We sought, among 9 films that contain indium, a crystal with an ionisation energy of 5.36 eV, within 0.03 eV. The ionisation energy was calculated for one candidate at a time with PBE in SIESTA. Prior to these calculations, the geometries were optimised with PBEsol. Earlier calculations provide the band gap for every candidate. These values are collected in the following table.

| candidate | crystal structure | film | band gap (eV) |
|---|---|---|---|
| GaIn4Sb2P3(11-20) | R3m | 6.4 Å | 0.4 |
| In3SbAsP(11-20) | P3m1 | 6.5 Å | 0.4 |
| AlGaInAs3(11-20) | P3m1 | 4.1 Å | 1.8 |
| InCu3O2(0001) | R-3m | 13.1 Å | 0.3 |
| GaIn2P3(100) | I-4m2 | 6.1 Å | 0.4 |
| Al2GaIn2P5(11-20) | R3m | 8.0 Å | 1.4 |
| AlGaIn3As5(11-20) | R3m | 8.4 Å | 1.2 |
| ScGa2InO6(100) | – | 13 Å, Sc at the surface | 2.4 |
| GaInSbP(11-20) | P3m1 | 8.4 Å | 1.0 |

For films that contain indium, earlier calculations indicate that the ionisation energy is mostly higher where the band gap is larger. This relation informed the order in which candidates were examined.

The first candidate is In3SbAsP(11-20), for which the ionisation energy comes out at 4.78 eV.

This is too low, so a crystal with a larger band gap was chosen next: AlGaIn3As5(11-20), with a band gap of 1.2 eV. It gives 4.93 eV.

The value lies below the target. The next candidate, Al2GaIn2P5(11-20), has a larger band gap of 1.4 eV and yields 5.37 eV.

Its value matches the target of 5.36 eV within the tolerance, so this is the crystal being looked for.